## Screening of crystals that contain aluminium for a target maximum zone-centre phonon frequency without LO shift

Among 12 crystals that contain aluminium, a crystal with a maximum zone-centre phonon frequency without LO shift of 347 cm⁻¹, within 20 cm⁻¹, was sought. The maximum zone-centre phonon frequency without LO shift was calculated for one candidate at a time with PBEsol in VASP. Values of the mean nearest-neighbour distance from earlier calculations are collected below for all candidates.

| candidate | mean nearest-neighbour distance (Å) |
|---|---|
| AlGa4InP6 (R3) | 2.3689 |
| YAl2GaN4 (Cm) | 1.9392 |
| TiAl3Ni4 (Im-3m) | 2.5051 |
| Al2O3 (C2/c) | 1.7914 |
| Al3As2P (Imm2) | 2.4011 |
| AlIr2W (P4/mmm) | 2.6264 |
| Al2In2Sb3P (Pmm2) | 2.5779 |
| Al2GaP2N (I-4m2) | 2.1555 |
| Na2AlGaO4 (C2/m) | 2.0563 |
| AlSb2As2N (I-4m2) | 2.3646 |
| Al3Ga2InN6 (P3m1) | 1.9249 |
| TaAl12 (Im-3) | 2.7560 |

Among crystals that contain aluminium, a larger mean nearest-neighbour distance has mostly gone with a lower maximum zone-centre phonon frequency without LO shift in earlier results, and the selection was made accordingly. Starting with Al3Ga2InN6, the maximum zone-centre phonon frequency without LO shift comes out as 824 cm⁻¹. Too high. Moving to a larger mean nearest-neighbour distance, the next candidate is AlIr2W (2.6264 Å), which yields 369 cm⁻¹. The result is too high. The next candidate, TaAl12, has a larger mean nearest-neighbour distance (2.7560 Å) and gives 336 cm⁻¹. This crystal is the one sought, and the search ends after three runs.